The task is to find the share of Ge replaced by Si that brings the mean nearest-neighbour distance of ZrGe2 (Cmcm) to 2.6822 Å, within 0.0080 Å. Calculations with MACE-MPA-0 in MACE 0.3.16 answer it. At present the workflow accepts just the settings 0, 25, 62.5, 75 and 100 %.

The first run, at 0 %, gives 2.6963 Å. At the outermost setting the first run gives a value that is too high. The remaining candidates all lie on one side, and the next run, with 62.5 %, gives 2.6100 Å. Since the target falls between the values at 0 % and 62.5 %, the next run is at 25 %. It yields 2.6585 Å. Neither 0 % nor 25 % reaches the tolerance, although 2.6822 Å lies between their results. The search therefore stops with 0 % as the nearest setting, giving 2.6963 Å, and estimates by a straight line that the target falls at about 9 %.